At what biaxial strain in the (001) plane does the in-plane stress of FeTe (Cmme) reach −1.24 GPa, within 0.20 GPa? This is determined by calculations with rev-vdW-DF2 in VASP 6.6.1. Runs can be carried out at the following settings only: -2.4, -1.2, +1.2 and +2.4 %.

At +1.2 %, the first calculation yields 1.09 GPa. As more stretching needs more tensile stress, and the present result is too high, the setting −2.4 % lies on the appropriate side. Its run gives −2.79 GPa. The last two runs, joined by a straight line, point to about −1.0 %. At −1.2 %, the nearest setting available, the result is −1.31 GPa. The target is −1.24 GPa, and this result falls within the tolerance. The search ends after three runs.